A search among sheets that contain gallium for a prescribed interlayer binding energy

Which of 10 sheets that contain gallium has an interlayer binding energy of 0.285 J/m² (tolerance 0.004 J/m²)? Candidates are evaluated sequentially with PBE+D3(BJ) in GPAW. The layer spacing of the candidates, known from previous calculations, is listed below.

```
candidate                           form  layer spacing (Å)
GaInSeS              parallel, S over Se               8.72
GaInSe2          turned 180°, Se over In               8.22
GaCBr               parallel, Br over Br              10.64
GaTlTeSe         turned 180°, Te over Se               9.12
GaSe                parallel, Se over Ga               7.96
GaInTe2          turned 180°, Te over Te               9.39
Ga2TeSe    turned 180°, Te over a hollow               8.04
GaS                   parallel, S over S               8.36
Ga2SeS              parallel, Se over Ga               7.85
GaInS2                parallel, S over S               8.59
```

For sheets that contain gallium, a lower interlayer binding energy is mostly found together with a larger layer spacing, according to earlier results. Candidates are chosen accordingly. For GaTlTeSe, the first candidate, the calculated interlayer binding energy is 0.199 J/m². The last value lies below the target. Moving to a smaller layer spacing, Ga2SeS (7.85 Å) is calculated, and 0.284 J/m² is obtained. With this result, the crystal matching the target of 0.285 J/m² is found.